# Matching a required work function within a set of films with (11-20) faces that contain carbon

Among 9 films with (11-20) faces that contain carbon, one is sought whose work function equals 4.590 eV within 0.040 eV. The candidates are calculated one after the other with PBEsol in GPAW.

For each candidate, the mean nearest-neighbour distance has already been calculated. The values are as follows.

```
candidate       crystal structure                   film  mean nearest-neighbour distance (Å)
AlInCO(11-20)                P3m1                  8.5 Å                                1.940
TaNbC2(11-20)               P-6m2                  9.1 Å                                2.152
Nb2CN(11-20)                 P3m1                  9.8 Å                                2.005
Mo5P2C3(11-20)                  –  7 Å, P at the surface                                2.205
SiC2(11-20)                 P-3m1                  7.3 Å                                1.596
Ge3Sn2C(11-20)               P3m1                  7.9 Å                                2.289
TaNbC(11-20)                 P3m1                  7.8 Å                                2.112
VSiC2(11-20)                  R3m                  6.2 Å                                1.847
Si2GeC(11-20)                P3m1                  8.7 Å                                1.997
```

Among films with (11-20) faces that contain carbon, the work function has in earlier results mostly fallen as the mean nearest-neighbour distance rises, and the search is guided accordingly.

The first candidate is Nb2CN(11-20), whose work function comes out as 3.881 eV. To raise the result, the search moves to a smaller mean nearest-neighbour distance: SiC2(11-20), with 1.596 Å, gives 4.900 eV. The value is too high. Taking VSiC2(11-20) next, whose mean nearest-neighbour distance is 1.847 Å and thus larger, gives 4.571 eV. This crystal therefore satisfies the condition, and the search ends after three runs.